Among 10 crystals of three elements, we look for a mean nearest-neighbour distance of 2.64 Å, allowing a tolerance of 0.03 Å. The mean nearest-neighbour distance is computed with PBEsol in VASP 6.6.1, one candidate at a time. Each candidate's mean atomic mass is available beforehand and is shown below.

\begin{tabular}{lrr}
\hline
candidate & structure & mean atomic mass (u) \\
\hline
TiGe2O6 & I4/mmm & 32.1 \\
Al6Sb5As & P-62m & 70.5 \\
Ta2WN3 & P3 & 98.0 \\
Nb2SiN & P4/mmm & 57.0 \\
Sc2AlAs3 & P-6m2 & 56.9 \\
Zr7Pb2O16 & R-3 & 52.4 \\
Cd5HgS6 & P-3m1 & 79.6 \\
ZnCuO2 & I-42d & 40.2 \\
Nb2AlC & R-3m & 56.2 \\
Zr3Ti5N4 & Amm2 & 47.4 \\
\hline
\end{tabular}

In crystals of three elements, as earlier results show, those with a higher mean atomic mass mostly also have a larger mean nearest-neighbour distance. The search is directed accordingly.

We start with Sc2AlAs3, which gives 2.69 Å. This is too high, so a crystal with a lower mean atomic mass comes next: Zr7Pb2O16, whose mean atomic mass is 52.4 u. It gives 2.13 Å. A straight line through the last two results puts the target at a mean atomic mass of about 56.5 u. Of the crystals left, Nb2AlC comes nearest, with 56.2 u, and gives 2.35 Å. The search ends here without a match for the target of 2.64 Å. The results obtained so far, read alongside the guiding rule, indicate that the wanted crystal should have a mean atomic mass between 56.2 u and 56.9 u. No candidate that remains untried has a mean atomic mass in this interval. Of the crystals computed, Sc2AlAs3 came closest, with a value of 2.69 Å.